Goal for V2GaC (P6_3/mmc): find the biaxial strain in the (0001) plane that gives a volume per atom of 12.226 Å³, to within 0.020 Å³. Runs are done in the chgnet package at the CHGNet 0.3.0 level. Runs can be done only at -1, 0, +1 and +2 %.

Run 1, at -1 %, yields 11.974 Å³.

So far the value is too low. Known from physics: stretching a crystal usually gives it more volume. Next run uses 0 % and gives 12.093 Å³.

Straight-line estimate: +1.1 %. The run at +1 %, nearest to it, yields 12.222 Å³.

Close enough to 12.226 Å³. Stopped after three runs.

For reference, here is the full list of runs so far, oldest first.

| strain (%) | volume per atom (Å³) |
|---|---|
| -1 | 11.974 |
| 0 | 12.093 |
| 1 | 12.222 |